This page follows a search among 15 films with (11-20) faces for an electron affinity of 2.7 eV, within 0.1 eV. Each candidate gets its own PBE0@PBE calculation in GPAW. A relaxation with PBEsol provides the crystal structures for these calculations.

We start from the band gap of each candidate, which earlier calculations provide. These values appear in the table below.

| candidate | crystal structure | film | band gap (eV) |
|---|---|---|---|
| Ge2SnTe2Se(11-20) | P3m1 | 6.3 Å | 1.319 |
| Zn2SeS(11-20) | R3m | 5.8 Å | 3.874 |
| Ca2BrCl3(11-20) | P-6m2 | 4.7 Å | 6.723 |
| In2AsP(11-20) | R3m | 8.5 Å | 2.314 |
| Sr2SO(11-20) | R-3m | 3.9 Å | 3.967 |
| YAlN2(11-20) | P3m1 | 8.6 Å | 3.541 |
| Li2Ga2S3O(11-20) | – | 8 Å, O at the surface | 4.160 |
| RbKCl2(11-20) | R-3m | 4.5 Å | 6.525 |
| AlBN2(11-20) | – | 9 Å, Al at the surface | 4.646 |
| ZrSiC2(11-20) | P6_3mc | 8.2 Å | 2.332 |
| MgGeSe3(11-20) | R3c | 9.9 Å | 2.217 |
| AlGa2N3(11-20) | P3m1 | 6.3 Å | 3.877 |
| MgZnO2(11-20) | P3m1 | 6.5 Å | 4.764 |
| Al2Ga5In3N10(11-20) | – | 8 Å, Al at the surface | 2.854 |
| LiGaS2(11-20) | P3m1 | 3.8 Å | 5.057 |

For films with (11-20) faces, earlier results link a larger band gap to a smaller electron affinity in most cases, and we pick candidates accordingly.

The first candidate is Ge2SnTe2Se(11-20), and its electron affinity comes out as 3.8 eV. The result is too high. Next comes Al2Ga5In3N10(11-20), whose band gap is larger at 2.854 eV, and it yields 3.9 eV. The result for Al2Ga5In3N10(11-20) moves away from the target, against the rule of thumb, so the band gap does not decide everything. Since the value is too high, we try AlBN2(11-20), which has a larger band gap (4.646 eV). It gives 1.7 eV. Fitting a straight line to the last two results gives about 3.831 eV for the band gap. The closest candidate left is Zn2SeS(11-20) (3.874 eV), which yields 3.1 eV. From the last two points, a straight line gave about 4.095 eV for the band gap at the target. Li2Ga2S3O(11-20), with 4.160 eV, was nearest among those left and gave 2.8 eV. The search therefore ends with this crystal as the one we are looking for.